Calculations with PBEsol in CP2K 2026.2 were made to find at which biaxial strain in the (0001) plane the volume per atom of Si7Sn (P3m1) would come to 21.617 Å³, with a tolerance of 0.050 Å³. No settings other than -1, 0, +1 and +2 % could be used for the runs.

The search began at 0 %, where the value came out at 21.927 Å³. The value obtained so far was too high. Since stretching a crystal usually gives it more volume, the next run used -1 %, which gave 21.583 Å³.

It fell within the tolerance, so the search stopped at this point. Exactly 21.617 Å³ would have required a setting of about -0.90 %, as interpolated between the runs.